Which of 13 crystals that contain nitrogen has a minimum direct gap of 1.785 eV, within 0.100 eV? The minimum direct gap is calculated with PBEsol in SIESTA 5.4.2, one candidate at a time. The geometries are those obtained by relaxing each crystal with PBE. For all candidates, the mean atomic mass is known in advance:

```
candidate    structure  mean atomic mass (u)
GaInN2            R-3m                    53
Hf3Ge3N8           P-6                    62
GaInN2          Pna2_1                    53
Ge3N4            Fd-3m                    39
ScAlN2          P4/mmm                    25
GeSn2N4         P2_1/m                    52
YGa2N3            Immm                    45
Sc3Al3In2N8         Pm                    35
Si5GeN8             Pm                    23
GaInB2N4          P3m1                    33
YAlGa2N4            Pm                    39
Si3N4             P31c                    20
ScAl2InN4          R3m                    34
```

Guide for the search: in earlier results for crystals that contain nitrogen, a higher mean atomic mass mostly came with a smaller minimum direct gap.

The calculation for Si5GeN8, the first candidate, gives 4.003 eV. The value exceeds the target. A crystal with a higher mean atomic mass is next, YGa2N3 with 45 u, and it gives 0.719 eV. Below the target: the next choice is Sc3Al3In2N8, with a lower mean atomic mass of 35 u, giving 1.778 eV. This crystal is the one sought, and the search ends.